### Finding a crystal with a given band gap among crystals of space group Cm

Which of 13 crystals of space group Cm has a band gap of 1.682 eV, within 0.070 eV? We calculate the band gap for one candidate at a time, with LDA in Quantum ESPRESSO. For each candidate, earlier calculations provide the formation energy. We list these values below.

```
candidate    formation energy (eV/atom)
Al4Cd2Se3S5                     −0.9697
Sr2ZrHfS5O                      −2.2108
GaB2AsN2                        −0.3854
Zn5CdSe3S3                      −0.7163
Ru5Mo                           −0.0228
K4I2BrCl                        −1.8967
AlB3PN3                         −0.8526
Cd3Hg2Te3S2                     −0.3147
AlGa3P4                         −0.4486
Ga2Cd3GeO8                      −1.6545
Pt3Se4S2                        −0.4557
InAgSn                          −0.0410
Mn2MoSnO7                       −1.7733
```

We draw on earlier results for crystals of space group Cm. In these, a higher formation energy mostly means a smaller band gap. That steers the choice.

The first candidate is AlGa3P4. Its band gap comes out as 1.324 eV. This is too low. So we pick a crystal with a lower formation energy: Zn5CdSe3S3, with −0.7163 eV/atom. It gives 1.001 eV. Against expectation, Zn5CdSe3S3 takes us further from the target. Other factors besides the formation energy matter. We keep searching. We need a higher value, so we move to a lower formation energy. Al4Cd2Se3S5 has −0.9697 eV/atom and gives 1.699 eV. This is the crystal we are looking for, so the search ends.